Among 10 films that contain indium, one with an electron affinity of 3.996 eV is wanted. Results within 0.040 eV count as a match. The electron affinity comes from PBE calculations in GPAW, done for one candidate after another. The crystal structures had been relaxed with r2SCAN before these calculations. The next table shows one value per candidate. It is the band gap, taken from earlier calculations.

```json
[
  {"candidate": "AlInSbP(11-20)", "crystal structure": "R3m", "film": "8.5 Å", "band gap (eV)": 1.15},
  {"candidate": "In3SbP2(010)", "crystal structure": "Imm2", "film": "12.9 Å", "band gap (eV)": 0.47},
  {"candidate": "InP(11-20)", "crystal structure": "wurtzite", "film": "4.2 Å", "band gap (eV)": 2.06},
  {"candidate": "Al2InAs3(11-20)", "crystal structure": "P3m1", "film": "8.2 Å", "band gap (eV)": 1.23},
  {"candidate": "InAs(110)", "crystal structure": "zinc blende", "film": "8.6 Å", "band gap (eV)": 0.94},
  {"candidate": "InN(10-10)", "crystal structure": "wurtzite", "film": "6.2 Å", "band gap (eV)": 0.73},
  {"candidate": "In3As2N(100)", "crystal structure": "I-4m2", "film": "4.1 Å", "band gap (eV)": 0.30},
  {"candidate": "InCl(001)", "crystal structure": "Cmcm", "film": "6.7 Å", "band gap (eV)": 2.05},
  {"candidate": "AlGaInAs3(11-20)", "crystal structure": "P3m1", "film": "4.1 Å", "band gap (eV)": 1.81},
  {"candidate": "CuInS2(110)", "crystal structure": "I-42d", "film": "9.7 Å", "band gap (eV)": 0.67}
]
```

Earlier results for films that contain indium show a trend. Those with a larger band gap mostly have a smaller electron affinity. We use this to guide the choice.

1. The search begins with InCl(001). Its electron affinity is 3.135 eV.
2. This is too low. The next choice is InN(10-10), which has a smaller band gap of 0.73 eV. Its result is 4.459 eV.
3. The last result is above the target. So I looked for a larger band gap. Al2InAs3(11-20) has a band gap of 1.23 eV and gives 3.995 eV.

This crystal meets the target. No further candidates need to be checked.